For Hf3PbO8 (Immm), the biaxial strain in the (001) plane is changed until the maximum zone-centre phonon frequency without LO shift is 771.73 cm⁻¹, within 4.00 cm⁻¹. All runs are done with PBEsol in the unnamed code. Only the values -3, -2, -1 and 0 % can be sampled in the calculations.

A first run at 0 % yields 754.19 cm⁻¹.

Run one used the outermost setting, and the value came out too low. The remaining settings are all on one side. The search moved to -1 %. This run gave 773.81 cm⁻¹.

This result lies close enough to the target of 771.73 cm⁻¹. The search stops after two runs.